## Search among crystals that contain chromium for a given longitudinal speed of sound

We search 10 crystals that contain chromium for a longitudinal speed of sound of 4.2 km/s, within 0.2 km/s. One candidate is calculated at a time, with PBEsol in the unnamed code. The table lists the mean nearest-neighbour distance of each candidate from earlier calculations.

```
candidate,structure,mean nearest-neighbour distance (Å)
CrRe2MoO12,I4/mmm,1.83
Na3CrBr6,P-31c,2.63
CrWSi4,C2/m,2.52
ZrCrN2,P4/mmm,2.18
MgCr4CdSe8,F-43m,2.52
CrSi2,I4/mmm,2.45
ZrCrCN,P4/mmm,2.18
CrPdPt3,Cm,2.69
CsCr2P2,I4/mmm,2.57
Cr5W2,C2/m,2.49
```

The choice follows a trend seen in earlier results for crystals that contain chromium. When the mean nearest-neighbour distance is larger, the longitudinal speed of sound is mostly lower.

First we calculate ZrCrCN. The longitudinal speed of sound is 8.3 km/s.

Above the target, so we move to a larger mean nearest-neighbour distance. Na3CrBr6 has 2.63 Å and gives 2.7 km/s.

Below the target, so we move to a smaller mean nearest-neighbour distance. CrSi2 has 2.45 Å and gives 9.4 km/s.

By a straight line through the last two points, the target lies at a mean nearest-neighbour distance near 2.59 Å. We pick CsCr2P2, with 2.57 Å. It gives 4.1 km/s.

This is the one that was looked for. The search stops after four runs.